## Which pressure gives TaSbO5 (Cmmm) the mean nearest-neighbour distance we want

Goal: find the pressure at which the mean nearest-neighbour distance of TaSbO5 (Cmmm) is 1.8924 Å, give or take 0.0040 Å. The calculations are done with PET-OMAD-S in UPET 0.3.1. The available settings are 0, 5, 10 and 20 GPa, and no others can be run.

Our first run is at 0 GPa, with a result of 1.9050 Å.

Given that pressure usually brings the atoms closer together, and with the last value too high, the search moves on to 5 GPa. That run gives 1.8840 Å.

This search finishes without a setting inside the tolerance. The closest result is 1.8840 Å, from 5 GPa. The target of 1.8924 Å falls between the results of the neighbouring settings 0 GPa and 5 GPa, and a straight-line estimate places it near 3.0 GPa.